A search through crystals that contain indium for a wanted mean nearest-neighbour distance

In this section I try to find which of 13 crystals that contain indium has a mean nearest-neighbour distance of 2.6769 Å to within 0.0300 Å, calculating the mean nearest-neighbour distance of one candidate after another with r2SCAN+D3(BJ)-ATM in the unnamed plane-wave code. Since the mean atomic mass is already available for every candidate, it is given in the following table.

```
candidate,structure,mean atomic mass (u)
In4GeSb2S,I-42m,100.9
Al2GaIn2N5,R3m,42.3
Ga3InAsP3,Amm2,61.5
AlIn3P4,P-43m,61.9
YAlGaInO6,R3,39.6
In2Ag2SeS3,C2,77.6
AlGaIn2AsP3,Cm,61.8
GaInSb2,Pmn2_1,107.0
Al5InN6,P31m,27.8
CaInAsO,P6_3mc,61.5
Al2InP2N,P3m1,40.8
In2AsP,P-4m2,83.9
In2CuSnO6,P-6m2,50.8
```

Among crystals that contain indium, previous results suggest that when the mean atomic mass is higher, the mean nearest-neighbour distance is mostly larger too, so this relation was used to select candidates.

1. The first candidate is Al2GaIn2N5, whose mean nearest-neighbour distance comes out as 1.9421 Å.
2. The result is too low, which points to a higher mean atomic mass. The next candidate is therefore GaInSb2, with a mean atomic mass of 107.0 u, and it gives 2.6844 Å.

This meets the target of 2.6769 Å within the tolerance, so the search ends with this crystal after two runs.